**A wanted mean nearest-neighbour distance among crystals of space group Pmn2_1: work so far**

The task is to find, among 8 crystals of space group Pmn2_1, a crystal whose mean nearest-neighbour distance is 1.81 Å to within 0.04 Å. Each candidate is calculated separately using SevenNet 0.13.0 with SevenNet-0+D3(BJ). The candidates are listed below with their known values of mean atomic mass.

\begin{tabular}{lr}
\hline
candidate & mean atomic mass (u) \\
\hline
MgZnO2 & 30.42 \\
HgSO4 & 49.44 \\
SiGeO4 & 27.45 \\
Sb2SeSI2 & 101.39 \\
MgZnTe2 & 86.22 \\
Bi2S2ICl & 107.40 \\
TiGeO4 & 30.75 \\
MgZnSe2 & 61.91 \\
\hline
\end{tabular}

Earlier results for crystals of space group Pmn2_1 show that those with a higher mean atomic mass mostly have a larger mean nearest-neighbour distance, and I used this to guide my choice.

Starting with MgZnSe2, I get 2.48 Å for the mean nearest-neighbour distance. Since the result is too high, I moved to SiGeO4, whose mean atomic mass is lower at 27.45 u. The result is 1.82 Å. I therefore ended the search here, since this is the crystal I set out to find.